For Na2MgC2O6 (R-3), the maximum zone-centre phonon frequency without LO shift should come to 1436 cm⁻¹, within 2 cm⁻¹, and the task is to find the pressure that does this. Calculations are made with PBE in VASP. The calculations can be set up at 0, 2.5, 5 and 7.5 GPa, and at no other settings.

The run at 0 GPa comes out at 1405 cm⁻¹. The value from the first run, taken at an end of the range, was too low. The settings left to try all lie on the same side of it. Of these, 2.5 GPa is next, with a result of 1420 cm⁻¹. The straight line through the two latest points crosses the target at roughly 5.2 GPa. At 5 GPa, the nearest setting, the value is 1435 cm⁻¹. The result is within the tolerance, so no further runs are needed. The search took three runs in total.